The search varies the biaxial strain in the (010) plane until the strain normal to the plane of Hf2Ti5NbSi8 (Pmm2) matches 1.203 % within 0.300 %, using MACE-MPA-0 in MACE 0.3.16. Only the settings -2.4, -1.2, +1.2 and +2.4 % are available for this search.

The first run, at +2.4 %, gives -2.510 %. The current value is too low. It is known that a crystal that is stretched in a plane usually gets thinner across it. This points the search to -1.2 %, and the run there gives 1.387 %. With this result inside the tolerance, the search concludes after two runs.